# Finding the thickness of a film with (11-20) faces that gives BN (wurtzite) a chosen ionisation energy

Suppose we need the ionisation energy of BN (wurtzite) to be 6.79 eV, within 0.03 eV. We find the thickness of a film with (11-20) faces that achieves this by calculating with LDA in GPAW 26.7.0 at one setting after another. Before these calculations, the structures had been relaxed with another method, PBE. The available settings are 3.8, 6.4, 8.9 and 11.5 Å. Any answer therefore has to be one of these values.

The first run, at 8.9 Å, gives 6.94 eV. The value is too high so far. Since one result says nothing about the direction, we try a second setting, 3.8 Å, and obtain 6.51 eV. At 3.8 Å we were on one side of the target and at 8.9 Å on the other. The next run, at 6.4 Å, sits between the two and gives 6.78 eV. That is close enough to the target of 6.79 eV, and no further runs were needed. In total the search took three runs.